Calculations with PBE0@PBE in GPAW serve to locate the biaxial strain in the (0001) plane at which AlBN2 (R3m) reaches a band gap of 5.122 eV, within 0.005 eV. Structures used here come from an earlier relaxation with PBE. Only the settings -1, -0.5, 0, +0.5 and +1 % were available for the runs.

At 0 %, the first run yields 5.102 eV. This is too low, and one run does not show which way to go, so a second run is made at -0.5 %. It gives 5.077 eV. From a linear estimate through the last two runs, the target lies near +0.40 %, so the next run is at +0.5 %, the closest setting available. It gives 5.122 eV. With this value inside the tolerance, the search stops after three runs.